### Pressure needed for the target change in volume per atom of Zn9Cd (Amm2)

We look for the pressure at which Zn9Cd (Amm2) has a change in volume per atom of -5.952 %, within 0.400 %. All runs use PBEsol in Quantum ESPRESSO 7.5. At present, runs can be done only at 2.5, 5, 7.5 and 10 GPa.

We start at 10 GPa and obtain -8.616 %. Since the first run, at an extreme setting, came out too low, settings on only one side are left. Next: 7.5 GPa, giving -6.877 %. The last two runs, joined by a straight line, point to about 6.2 GPa. The nearest setting available is 5 GPa, which gives -4.883 %. The target of -5.952 % lies between the results for 5 GPa and 7.5 GPa, which are neighbouring settings, but neither result is within tolerance. The closest is 7.5 GPa, with -6.877 %. A straight line between the two results reaches the target at about 6.3 GPa.

Runs to date, in order of execution:

| pressure (GPa) | change in volume (%) |
|---|---|
| 10 | -8.616 |
| 7.5 | -6.877 |
| 5 | -4.883 |